Among 12 crystals that contain scandium, a crystal with a mean nearest-neighbour distance of 2.0993 Å within 0.0300 Å is sought. The mean nearest-neighbour distance is obtained for one candidate after another from SevenNet-0 calculations in SevenNet 0.13.0. Each candidate is listed below together with its known mean atomic mass.

```
candidate,structure,mean atomic mass (u)
ScAlCdAg,F-43m,73.05
KScNb2O6,Amm2,36.59
Y3ScGa2N6,C2/m,44.60
EuScMn4P4,P2/m,54.06
ScAlGa2O6,Cm,30.74
Sc3InBN5,R3m,33.05
Sc2TeSe2,I-4m2,75.09
Sc3BN4,P3m1,25.21
Sc4AlGaN6,P4/mmm,30.05
YScGa6N8,C2/m,41.52
LiSc2NbO6,Pm,28.58
YSc4In2N7,Cm,42.60
```

Earlier results for crystals that contain scandium show that those with a higher mean atomic mass mostly have a larger mean nearest-neighbour distance. This guides the choice of the next candidate.

The first candidate is LiSc2NbO6, whose mean nearest-neighbour distance comes out as 1.9804 Å.

To raise the result, the next crystal has a higher mean atomic mass: KScNb2O6, at 36.59 u. Its calculation gives 2.0969 Å.

This is the crystal in question, and no further candidates are examined.